For CuBC4N4 (P-43m), we search for the biaxial strain in the (001) plane that brings the volume per atom to 15.59 Å³, within 0.01 Å³. Each run uses r2SCAN in the unnamed plane-wave code. Only the settings -2.4, -1.6, -0.8 and 0 % are available for a run, and the search stays within them.

At 0 %, the first calculation yields 15.62 Å³.
So far the value is too high. We know that stretching a crystal usually gives it more volume. This points to -0.8 % as the next setting, and it yields 15.59 Å³.
That is close enough to the target of 15.59 Å³, and the search ends here.